Calculations with HSE06@PBE in GPAW are used to find, among 10 crystals of three elements, one with a minimum direct gap of 1.7 eV within 0.2 eV. Each calculation treats a single candidate. The geometries on which these values rest were obtained by relaxation with PBEsol.

The table below gives the known mean atomic mass of every candidate.

\begin{tabular}{lrr}
\hline
candidate & structure & mean atomic mass (u) \\
\hline
GaNO4 & I-4 & 24.62 \\
YGaO3 & P3m1 & 41.33 \\
ZnBeS2 & R3m & 34.63 \\
Zr3GeO8 & Amm2 & 39.52 \\
RbK5Cl6 & C2/m & 41.14 \\
AlInS3 & C2/m & 47.60 \\
Ga5Sb4As & I-4 & 91.06 \\
Zn2SO & Cm & 44.70 \\
B3PN2 & Cm & 15.24 \\
Ge3SnTe4 & C2/m & 105.88 \\
\hline
\end{tabular}

In earlier results for crystals of three elements, the mean atomic mass and the minimum direct gap mostly move in opposite directions, a higher mean atomic mass corresponding to a smaller minimum direct gap. This trend directs the search.

The search begins with RbK5Cl6. Its minimum direct gap is 6.5 eV. Too high a result calls for a higher mean atomic mass. The candidate Ge3SnTe4, at 105.88 u, gives 0.3 eV. By a linear estimate, the target corresponds to a mean atomic mass of about 91.26 u. The candidate nearest to this, Ga5Sb4As at 91.06 u, yields 0.8 eV. Too low a result calls for a lower mean atomic mass. The candidate AlInS3, at 47.60 u, gives 2.1 eV. The four runs made did not yield the wanted crystal. Its mean atomic mass is expected to lie between 47.60 u and 91.06 u, an estimate based on the results so far and on the rule that directed the search. Every untried candidate lies outside this interval. The closest value obtained was 2.1 eV, for AlInS3.